# Finding the biaxial strain in the (0001) plane at which Al3InO6 (R3) reaches a given mean nearest-neighbour distance

In this example, the biaxial strain in the (0001) plane is sought at which the mean nearest-neighbour distance of Al3InO6 (R3) reaches 1.8961 Å, within 0.0020 Å. The question is answered by calculations with MACE-MPA-0 in MACE. The choice of settings is limited, since a run can be set up only at -1.2, 0, +1.2 and +2.4 %.

First, the calculation is run at 0 %, giving 1.9083 Å.

The result obtained so far is too high. This can be corrected by using the fact that stretching a crystal usually moves its atoms apart. On that basis -1.2 % is chosen, giving 1.8966 Å.

The required accuracy has been reached, and the search is finished with two runs.